# Finding the pressure at which InCuC2O6 (R-3) reaches a set volume per atom

The aim is the pressure at which the volume per atom of InCuC2O6 (R-3) comes to 10.168 Å³, within 0.020 Å³. The runs use PBEsol in the unnamed code. Calculations are available only at 0, 1.5, 3 and 4.5 GPa.

Starting at 4.5 GPa, the value is 9.881 Å³.

The value so far is too low. Since pressure lowers the volume per atom, the next run uses 3 GPa, which gives 10.014 Å³.

By a linear estimate the target lies at about 1.3 GPa. The run at 1.5 GPa, the nearest setting, gives 10.159 Å³.

The result lies close enough to 10.168 Å³, within the tolerance, and the search is complete.

For reference, the full set of runs follows in chronological order.

```
pressure (GPa)  volume per atom (Å³)
4.5                            9.881
3                             10.014
1.5                           10.159
```